Locating a given density among crystals of space group Cm

The question considered is which of 13 crystals of space group Cm reaches a density of 4.121 g/cm³, with a tolerance of 0.200 g/cm³. The density is computed candidate by candidate, with PET-OMat-S in UPET 0.3.1. For every candidate, the mean atomic mass is available in advance, as shown here.

| candidate | mean atomic mass (u) |
|---|---|
| TaNbAsP | 94.9 |
| Si6SnC | 37.4 |
| Al2InB3SbAs5 | 58.1 |
| Al2In4Sb3As3 | 91.9 |
| AlGa3Bi2As2 | 100.5 |
| Si2GeSnC2 | 45.3 |
| AlB2PN2 | 17.9 |
| Si2Ge3Sn5 | 86.8 |
| Al2GaBSb2As2 | 66.0 |
| Al4Ga4SbN7 | 37.9 |
| Pt8Si5Ge3 | 119.9 |
| ZnCdHg3Te4Se | 136.9 |
| Al2GaN3 | 27.6 |

For crystals of space group Cm, earlier results indicate that mean atomic mass and density mostly rise together. Candidates with a higher mean atomic mass are therefore expected to have a higher density. For Al4Ga4SbN7, the first crystal calculated, the density is 4.872 g/cm³. To bring the result down, a crystal with a lower mean atomic mass is chosen, namely Al2GaN3 at 27.6 u, and it yields 4.170 g/cm³. As the result falls within the tolerance, this crystal is the one the search was for.